## Screening crystals of space group Pm that contain nitrogen for a target minimum direct gap

We search 11 crystals of space group Pm that contain nitrogen for one with a minimum direct gap of 1.67 eV. A deviation of up to 0.10 eV is accepted. Each candidate is calculated in turn with HSE06 in VASP 6.6.1. Before these calculations, the structures were relaxed with another method. That method was PBE. For every candidate, the mean atomic mass is known beforehand. The following table gives it.

| candidate | mean atomic mass (u) |
|---|---|
| ScAl2InN4 | 33.72 |
| YScAl2N4 | 30.48 |
| YAl2BN4 | 26.21 |
| ScAl2GaN4 | 28.08 |
| ScIn2BN4 | 42.68 |
| Al3BN4 | 18.47 |
| Y4Sc2GaInN8 | 46.38 |
| ScGa2BN4 | 31.41 |
| Y4Sc2AlInN8 | 43.71 |
| GaIn2BN4 | 45.78 |
| Sc3GaN4 | 32.58 |

Among crystals of space group Pm that contain nitrogen, a higher mean atomic mass mostly goes with a smaller minimum direct gap. Earlier results show this. We use it to choose the next candidate.

First, ScIn2BN4 is calculated. Its minimum direct gap is 1.89 eV.

This result is too high. A crystal with a higher mean atomic mass is tried next. That is Y4Sc2AlInN8, with a mean atomic mass of 43.71 u. It gives 1.65 eV.

This value is close enough to 1.67 eV. The search is complete after two runs.